This search aimed to find the strain along [100] under uniaxial stress that brings the band gap of SrZr2PbO6 (I-42m) to 3.205 eV, within 0.006 eV. All runs used PBEsol in SIESTA. Only the settings 0, +1, +2 and +3 % were available for the runs.

The first run, at 0 %, gave 3.319 eV. After the first run at the end of the range gave too high a value, the only settings left were on one side of it. We ran +2 % next. The result was 3.249 eV. The last two runs, joined by a straight line, pointed to about +3.3 %. The next run was at +3 %, the nearest available setting, and gave 3.207 eV. That result met the target of 3.205 eV, and no further runs were made.

All runs described above are listed below in the order in which they were made.

```
strain (%)  band gap (eV)
0                   3.319
2                   3.249
3                   3.207
```